The question here is what share of Te replaced by S brings the bulk modulus of Hg4Te3Se (Pmm2) to 44.1 GPa, to within 0.7 GPa. Calculations with PBEsol in VASP answer it. The settings we could run are 0, 33.3, 66.7 and 100 %. Nothing in between was computed.

Starting at 66.7 % gives 52.1 GPa. Above target. To see which way to go, the next run is at 33.3 %, with 47.0 GPa. A linear estimate gives about 14 %. The closest available setting is 0 %, with 43.9 GPa. This one is inside the tolerance, and the search ends with three runs.